A search among crystals that contain potassium for a crystal with a given minimum direct gap

The task is to find, among 9 crystals that contain potassium, a crystal with a minimum direct gap of 0.43 eV to within 0.09 eV. Each candidate is calculated in turn with PW91 in Quantum ESPRESSO. All structures had previously been relaxed with PBEsol, a different method from the one used for the properties.

For each candidate, the mean atomic mass is already available, as shown in the following table.

```
candidate    structure  mean atomic mass (u)
K2AgBiI6         Fm-3m                 115.6
KLaTiSnO6        F-43m                  44.1
KLaHfTiO6        F-43m                  50.0
CsKPtF6          F-43m                  53.5
Rb4KNaAu2O2     P4/mmm                  83.0
K4TaInCl12        R-3m                  48.8
K4ScTaCl12        R-3m                  44.9
KScTi2O6         I-42m                  27.6
KLiBi2O6           R32                  56.0
```

For crystals that contain potassium, earlier results indicate that the minimum direct gap is mostly smaller where the mean atomic mass is higher, and the search made use of this.

Starting with K4ScTaCl12, the calculated minimum direct gap is 1.63 eV. This is too high, so a crystal with a higher mean atomic mass comes next: Rb4KNaAu2O2, whose mean atomic mass is 83.0 u. It gives 0.49 eV. That places it within the tolerance, and the search concludes after two runs.